I wanted to find, among 8 films that contain silicon, one with a work function of 4.857 eV give or take 0.040 eV. Each candidate was calculated in turn with PBEsol in the unnamed code.

From earlier calculations I already had the mean nearest-neighbour distance of each candidate:

| candidate | crystal structure | film | mean nearest-neighbour distance (Å) |
|---|---|---|---|
| CoNi2RuSi2Ge2(001) | – | 9 Å, Ru at the surface | 2.35 |
| CoSi2(110) | fluorite | 3.8 Å | 2.26 |
| Ti2SiGe(010) | P2_1/m | 3.6 Å | 2.52 |
| CoIrSiGe(001) | P2_1 | 4.7 Å | 2.30 |
| Ba2SrSi6(010) | C2/m | 8.0 Å | 2.70 |
| Ni2Pd3PtSi3(010) | Amm2 | 10.6 Å | 2.33 |
| AlPd16Si(001) | – | 8 Å, Si at the surface | 2.55 |
| LaAlSi2(11-20) | P-3m1 | 6.2 Å | 2.59 |

In earlier results for films that contain silicon, the ones with a larger mean nearest-neighbour distance mostly had a smaller work function, which is what I used here.

I began with LaAlSi2(11-20). Its work function comes out at 3.880 eV. The value is too low, so Ni2Pd3PtSi3(010) is tried next for its smaller mean nearest-neighbour distance of 2.33 Å. It gives 4.784 eV. The straight line through the last two points hits the target around a mean nearest-neighbour distance of 2.31 Å. CoIrSiGe(001) is closest among the rest, with 2.30 Å, and gives 4.826 eV. That matches 4.857 eV, so this is the crystal I was after, found in three runs.